Adjusting the share of Sr replaced by Ba to obtain a target Debye temperature for SrAlSiH (P3m1)

To locate the share of Sr replaced by Ba giving a Debye temperature of 408.1 K (within 4.0 K) for SrAlSiH (P3m1), a series of PET-OMAD-S calculations was run in UPET 0.3.1. The grid of settings comprised 0, 33.3, 66.7 and 100 % only.

Starting at 0 %, we obtained 439.2 K. The starting run was made at the end of the available range, and its value was too high. Only settings on one side were left, and 66.7 % was tried next. It gave 386.3 K. From the last two points, a linear estimate put the target at roughly 39 %. The closest setting, 33.3 %, was used next and gave 407.7 K. This agreed with the target of 408.1 K within the tolerance, and no more runs were needed after three runs.